An effective hole mass of 0.162 mₑ, to within 0.040 mₑ, is sought among 14 crystals that contain lithium. One candidate at a time is calculated with LDA in SIESTA 5.4.2.

Earlier calculations have given the band gap for every candidate. These values are collected below.

| candidate | structure | band gap (eV) |
|---|---|---|
| Li2As3 | C2/m | 0.482 |
| LiYO2 | P6_3/mmc | 3.376 |
| LiAgCl2 | R-3m | 2.606 |
| Li4PCl | R-3m | 0.583 |
| Li2PdH4 | I4/mmm | 0.909 |
| Li3Ag3I5Br | P3m1 | 1.336 |
| NaLi5Sb2 | P3m1 | 0.550 |
| Li3P | P6/mmm | 0.825 |
| LiZnSb | P6_3mc | 0.388 |
| NaLiGa2Te4 | I-4 | 1.604 |
| CaLiH3 | cubic perovskite | 0.718 |
| Li2Nb2PbO7 | I4/mmm | 1.529 |
| BaCaLi2H6 | Fm-3m | 1.538 |
| LiTaO2 | P6_3/mmc | 1.932 |

For crystals that contain lithium, a larger effective hole mass has mostly been found together with a larger band gap in earlier results, and candidates are chosen on this basis.

The first candidate is Li2As3, and its effective hole mass comes out as 0.481 mₑ. Too high a value calls for a smaller band gap, and LiZnSb, with 0.388 eV, is calculated next, yielding 0.134 mₑ. The crystal looked for is thus identified, its result matching the target of 0.162 mₑ.